## Which strain along [1-100] under uniaxial stress yields the wanted volume per atom in Mg4Zn3O7 (R-3m)

The goal is the strain along [1-100] under uniaxial stress at which Mg4Zn3O7 (R-3m) has a volume per atom of 9.67 Å³, to within 0.01 Å³. Each run uses PBEsol in VASP. Runs are possible only at -1.5, 0, +1.5 and +3 %.

A first calculation at 0 % gives 9.52 Å³.

The result is too low, and stretching a crystal usually gives it more volume. So +1.5 % is the next setting. It yields 9.59 Å³.

A linear estimate from the last two points gives about +3.2 %. We run the closest available setting, +3 %, and get 9.67 Å³.

This is within the tolerance. The search ends.